### Setting the lattice parameter c of Co3NiSi4 (R3) through the choice of pressure

The aim is the pressure that brings the lattice parameter c of Co3NiSi4 (R3) to 7.6401 Å, within 0.0060 Å. Calculations with PBE in VASP answer this. Calculations are available only at 0, 4, 8 and 12 GPa.

The calculation at 4 GPa comes first and gives 7.6801 Å. 8 GPa is chosen next because the value is too high and pressure usually shortens the lattice parameters. It gives 7.6370 Å. The result matches the target of 7.6401 Å within tolerance, and no further runs are needed. By interpolation, the value would be exactly 7.6401 Å at about 7.71 GPa.